For PbSe (rock salt), the share of Pb replaced by Cd giving a mean nearest-neighbour distance of 3.09 Å (within 0.01 Å) is determined by a series of optB88-vdW runs in CP2K. Calculations are available for 0, 25, 50, 75 and 100 % only.

A first run at 0 % gives 3.14 Å.

The first run was made at the extreme setting and gave a value that is too high, so only settings on one side remain. The next run, at 50 %, gives 3.02 Å.

A straight line through the last two runs reaches the target at about 21 %. The nearest available setting, 25 %, gives 3.09 Å.

This result lies within the tolerance, so no further runs are made.

The runs are summarised in the following table, in the order in which they were carried out.

| share replaced (%) | mean nearest-neighbour distance (Å) |
|---|---|
| 0 | 3.14 |
| 50 | 3.02 |
| 25 | 3.09 |